Locating a required electron affinity among films that contain aluminium

Exercise: which of 13 films that contain aluminium has an electron affinity of 3.65 eV, within 0.07 eV? The electron affinity is calculated with revTPSS in VASP, one candidate at a time. Structures: relaxed with r2SCAN before the calculations reported here.

Start from band gap, known for each candidate from earlier calculations.

```
candidate,crystal structure,film,band gap (eV)
AlSiP3(001),Pnma,6.1 Å,1.3
AlAs(110),–,"14 Å, As at the surface",0.9
AlP(11-20),wurtzite,3.9 Å,2.4
Sc3AlInN5(010),Imm2,6.7 Å,1.0
Al4SbAsP2(11-20),R3m,8.1 Å,1.0
Al2GaAs2P(010),Imm2,11.9 Å,1.1
Al7Sb2As5(110),–,"14 Å, Sb at the surface",0.4
AlN(10-10),wurtzite,16.2 Å,2.9
AlGa4Sb5(100),Imm2,8.7 Å,0.7
AlInSbP(11-20),R3m,4.3 Å,1.8
ScAl2InN4(11-20),P3m1,8.3 Å,1.5
Al7As5P2(110),–,"14 Å, P at the surface",0.9
Al2O3(100),C2/m,11.5 Å,4.6
```

Earlier results for films that contain aluminium show band gap and electron affinity mostly moving in opposite directions: a larger band gap, a smaller electron affinity. The next candidate is chosen accordingly. The search begins with Al4SbAsP2(11-20), giving 4.24 eV. To bring the value down, we choose a larger band gap. AlInSbP(11-20) has 1.8 eV and gives 3.61 eV. This crystal meets the tolerance and ends the search.